Finding a crystal with a set density among crystals of space group P3m1

Which of 10 crystals of space group P3m1 had a density of 3.819 g/cm³, within 0.060 g/cm³? We calculated one candidate after another with GFN1-xTB in tblite 0.8.0. The table gives the mean atomic mass of each candidate, known in advance.

```json
[
  {"candidate": "Ga4SbAs3", "mean atomic mass (u)": 78.18},
  {"candidate": "Si7GeC8", "mean atomic mass (u)": 22.83},
  {"candidate": "Ga2In3AsN6", "mean atomic mass (u)": 53.57},
  {"candidate": "Si7SnC8", "mean atomic mass (u)": 25.71},
  {"candidate": "Si3SnC4", "mean atomic mass (u)": 31.38},
  {"candidate": "AlInAsP3", "mean atomic mass (u)": 51.61},
  {"candidate": "Al4SbAs2P", "mean atomic mass (u)": 51.31},
  {"candidate": "Ga6As5P", "mean atomic mass (u)": 68.66},
  {"candidate": "AlInAsP", "mean atomic mass (u)": 61.92},
  {"candidate": "Si7PbC8", "mean atomic mass (u)": 31.24}
]
```

The choice was guided by earlier results for crystals of space group P3m1: a higher mean atomic mass mostly went with a higher density.

1. We started with AlInAsP, which gave 4.359 g/cm³.
2. The value exceeded the target, so we moved to a lower mean atomic mass and took Al4SbAs2P (51.31 u), which gave 3.808 g/cm³.

It met the target of 3.819 g/cm³, so no further crystals were examined.